Runs in GPAW 26.7.0 with PBE+D3(BJ) are used to find the biaxial strain in the (001) plane at which the Fermi velocity of CoSe (P4/nmm) comes to 2.212 ×10⁵ m/s, to within 0.010 ×10⁵ m/s. The available settings are -2, -1, 0, +1 and +2 %, and no others.

A first run is made at 0 %. It gives 2.318 ×10⁵ m/s. Too high. The direction is not yet known, so a second run is made at -1 %. It gives 2.463 ×10⁵ m/s.

Drawing a straight line through the last two results puts the target near +0.7 %. At +1 %, the nearest available, the value is 2.206 ×10⁵ m/s. That is within the tolerance, so the search ends here.